## Crystals of space group Cm that contain arsenic screened by maximum zone-centre phonon frequency without LO shift

Among 14 crystals of space group Cm that contain arsenic, a crystal with a maximum zone-centre phonon frequency without LO shift of 352 cm⁻¹, within 4 cm⁻¹, was sought. Candidates were calculated one after another with PBEsol in the unnamed plane-wave code.

Earlier calculations had already given the bulk modulus of every candidate. These values were as follows.

| candidate | bulk modulus (GPa) |
|---|---|
| Al4SbAs3 | 66.3 |
| Al3Ga5As4P4 | 77.8 |
| Al7AsP6 | 84.7 |
| Ga2In2Sb3As | 49.7 |
| AlGa3Sb2As2 | 59.6 |
| Al3SbAsP | 69.2 |
| Nb2As3P | 143.3 |
| Al2GaSb2As | 58.4 |
| Ga6SbAsP4 | 75.2 |
| In7AsP6 | 65.1 |
| Ga5AsP4 | 81.7 |
| Ga7AsP6 | 82.6 |
| Al2In4As3P3 | 66.8 |
| Al2BSb2As | 71.7 |

Since earlier results for crystals of space group Cm that contain arsenic had mostly paired a higher bulk modulus with a higher maximum zone-centre phonon frequency without LO shift, this relation was used to pick the next candidate.

The search started with Al3Ga5As4P4, for which the result was 423 cm⁻¹. Since the value was above the target, the search moved to a lower bulk modulus with AlGa3Sb2As2, at 59.6 GPa, which gave 350 cm⁻¹. The result matched the target of 352 cm⁻¹ within the tolerance, so this crystal was the one sought.